You wanted to know what pressure brings the lattice parameter a of HfTiO4 (Pmmn) to 3.4407 Å, give or take 0.0030 Å. I ran PBE calculations in VASP to find out. We can run at 0, 5, 10, 15 and 20 GPa, but not at anything in between or beyond those.

The first run, at 0 GPa, gave 3.4653 Å. Because pressure usually shortens the lattice parameters, a value that is too high tells you which side of the range to search. I therefore went to 5 GPa and got 3.4585 Å.

Drawing a straight line through the last two results gives about 18.1 GPa for the target. The closest setting I could use was 20 GPa, and there the result was 3.4085 Å. A straight line through the last two runs reaches the target at about 10.3 GPa. The nearest available setting is 10 GPa, which gave 3.4421 Å. That falls within the tolerance, so no further runs were needed.